At what share of B replaced by Al does BN (zinc blende) reach a volume per atom of 8.29 Å³, to within 0.20 Å³? I run PBE calculations in CP2K 2026.2 to answer that. I can run the calculations at 0, 25, 50, 75 and 100 % and at no other settings.

Starting at 75 %, I get a value of 9.38 Å³. The value lies above the target. To find the direction, I add a run at 50 %, which gives 8.19 Å³. This lies within the tolerance, so I stop the search. Interpolating between the runs, exactly 8.29 Å³ would come at about 52.1 %.